Calculations with rigid-ion Morse, run in LAMMPS, are used to find the biaxial strain in the (001) plane that brings the strain normal to the plane of SnO2 (rutile) to -0.9 %, allowing 0.1 % either way. Only certain settings are open to the calculations here, namely -1.6, -0.8, +0.8 and +1.6 %.

The opening run is made at -1.6 % and returns 1.1 %. At this point the value is too high. It is well established that a crystal that is stretched in a plane usually gets thinner across it, so +0.8 % is the sensible next step. It gives -0.5 %.

Drawing a straight line through the two most recent results puts the target near +1.40 %. We run at +1.6 %, the closest setting on offer, and get -0.9 %. That lies within the tolerance, and no further runs are needed.